### Tuning the density of CaPtB2O6 (R-3) by biaxial strain in the (10-10) plane

Find the biaxial strain in the (10-10) plane at which CaPtB2O6 (R-3) has a density of 5.240 g/cm³, within 0.005 g/cm³. The runs use SevenNet-l3i5 in SevenNet. The search is restricted to 0, +0.5, +1 and +1.5 %, since no other settings can be run.

We begin at 0 % and obtain 5.303 g/cm³. Because stretching a crystal usually lowers its density, a result that is too high calls for +0.5 % next. It gives 5.272 g/cm³. A linear estimate gives about +1.02 %. The nearest setting that can be run is +1 %. It gives 5.241 g/cm³. The result meets the target 5.240 g/cm³ within the tolerance, so no further run is needed.